## Locating the share of Ge replaced by Sn at which GeSiC2 (P-6m2) attains a given volume per atom

For GeSiC2 (P-6m2), the question is which share of Ge replaced by Sn brings the volume per atom to 18.00 Å³, within 0.10 Å³. This is answered by calculations with rVV10 in the unnamed code. Runs are limited to 0, 33.3, 66.7 and 100 %, and no intermediate settings are available.

Starting at 0 %, we obtain 15.73 Å³.

A value that is too low at the outermost setting leaves only one direction for the search. The next run therefore used 33.3 %, and the value obtained was 16.37 Å³.

The last step went the right way but not far enough, so the next run is at 66.7 %, further on. It gives 17.12 Å³.

Moving further in the same direction, to 100 %, is the next step, since the last one was right but insufficient. It gives 17.98 Å³.

The deviation from the target is now within the tolerance. In all, four runs were made.